For GaAs (NiAs type), the aim is a Fermi velocity of 8.7 ×10⁵ m/s, within 0.1 ×10⁵ m/s, by adjusting the pressure. Each run is calculated with PBEsol in GPAW 26.7.0. Runs could be performed at 0, 4, 8 and 12 GPa and at no other settings.

Starting at 12 GPa, the result is 9.7 ×10⁵ m/s.

The value from the first run, made at an extreme setting, exceeds the target. With the search thus confined to one side, 8 GPa follows and gives 9.4 ×10⁵ m/s.

By a linear estimate from the last two runs, the target lies at about −1.3 GPa. The nearest setting, 0 GPa, yields 8.7 ×10⁵ m/s.

The search thus ends after three runs, the target of 8.7 ×10⁵ m/s being met within the tolerance.